Finding a crystal of the right minimum direct gap among crystals that contain sulfur

Using LDA in Elk, we calculate the minimum direct gap of 15 crystals that contain sulfur one at a time until one reaches 1.0 eV, within 0.1 eV. All structures had been relaxed with r2SCAN+rVV10 before the properties were calculated with a different method.

Each candidate's mean atomic mass is known already. These values are listed below.

| candidate | structure | mean atomic mass (u) |
|---|---|---|
| MgS | Cmcm | 28.18 |
| Pb2SeS | P4/nmm | 131.36 |
| SnS | Cmcm | 75.38 |
| CS2 | rutile | 25.38 |
| W2Mo2Se7S | P3m1 | 95.37 |
| GaS | R-3m | 50.89 |
| PbS | Cmcm | 119.63 |
| HfS2 | CdI2 type | 80.87 |
| WS2 | P6_3/mmc | 82.65 |
| PbS | rock salt | 119.63 |
| Ge2SeS | Pmn2_1 | 64.07 |
| ZnS | Cmcm | 48.72 |
| SiS2 | CdI2 type | 30.74 |
| InS | R-3m | 73.44 |
| SnS2 | CdI2 type | 60.94 |

Among crystals that contain sulfur, a higher mean atomic mass has mostly gone together with a smaller minimum direct gap in earlier results. This trend, which we apply only within crystals that contain sulfur, guides our choice. Beginning with Pb2SeS, we find a minimum direct gap of 0.2 eV. The value is too low. A lower mean atomic mass should help, so we take W2Mo2Se7S, whose mean atomic mass is 95.37 u, and obtain 0.7 eV. A linear estimate based on the last two results gives a mean atomic mass of about 73.78 u, and InS, with 73.44 u, is closest among the remaining candidates. Its result is 0.5 eV. The result for InS moved away from the target, against the rule of thumb, so the mean atomic mass is not all that counts. The search continues nonetheless. Since the result is below the target, we turn to a crystal with a lower mean atomic mass, namely GaS (50.89 u). It gives 1.3 eV. On a straight line through the last two points, the target corresponds to a mean atomic mass of about 59.35 u. We therefore take SnS2, whose mean atomic mass of 60.94 u is the closest left, and obtain 1.7 eV. Contrary to the rule of thumb, SnS2 takes us further from the target. The mean atomic mass evidently does not decide everything, and we go on from here. Since the result is above the target, we turn to a crystal with a higher mean atomic mass, namely Ge2SeS (64.07 u). It gives 1.0 eV. This is the crystal we were looking for, so the search ends here after six runs.